The question is at which pressure the change in volume per atom of Ga3InO6 (Cm) reaches −11.009 %, within 0.200 %, and PET-OMAD-S calculations in UPET 0.3.1 are used to find it. Keep in mind that the available settings are limited to 3, 6, 9 and 12 GPa.

A first calculation at 3 GPa comes out at −7.755 %. The first run used the setting at the very end of the range, and its result was too high, so the search continued with the settings on the only side left, beginning with 9 GPa. It gave −11.104 %. The result is within the tolerance, which ends the search after two runs.